The question here is at which strain along [100] under uniaxial stress the mean nearest-neighbour distance of Sc2InN3 (Immm) reaches 2.2536 Å, within 0.0010 Å. We answer it with SevenNet-l3i5 calculations in SevenNet. The available settings are limited to -3.6, -2.4, -1.2 and 0 %.

The first calculation is done at 0 %. It comes out at 2.2685 Å. Our current value is too high, and stretching a crystal usually moves its atoms apart. The search therefore moves to −1.2 %, which gives 2.2608 Å. A linear estimate from the last two runs points to about −2.3 %. The nearest setting we can use is −2.4 %, and it gives 2.2531 Å. This lies within the tolerance around the target of 2.2536 Å, and the search stops after three runs.